The search is among 11 films with (100) faces that contain antimony. The target is an electron affinity of 4.568 eV, within 0.030 eV. Calculations are made singly, with PBE in VASP. Earlier calculations give the following values of band gap for the candidates.

```
candidate          crystal structure                    film  band gap (eV)
Al2Ga3Sb2As3(100)              I-4m2                   8.4 Å           0.72
Al6Sb2AsP3(100)                   C2                   6.1 Å           0.43
Na2La2Sb2O(100)                 Imm2                   4.7 Å           1.06
Al5SbAsP3(100)                     –  8 Å, Sb at the surface           1.23
Al2SbAs(100)                   P-4m2                  19.1 Å           0.63
Al2Ga2InSb5(100)                Imm2                   6.7 Å           0.19
Na2BiSbO4(100)                    C2                  14.7 Å           1.50
Ga5Sb2As3(100)                    C2                  14.1 Å           0.71
In2SbAs(100)                  Pmn2_1                   6.8 Å           0.45
Ga5SbP4(100)                    Imm2                   4.0 Å           1.71
Al3Ga2InSb6(100)                  C2                  20.0 Å           0.60
```

For films with (100) faces that contain antimony, earlier results indicate that a larger band gap mostly goes with a smaller electron affinity. The candidates are chosen with this in mind. The search begins with Ga5Sb2As3(100). It gives 3.683 eV. The value is too low. The next candidate, Al2Ga2InSb5(100), has a smaller band gap (0.19 eV). For it, 4.555 eV is obtained. With this crystal, the search is complete after two runs.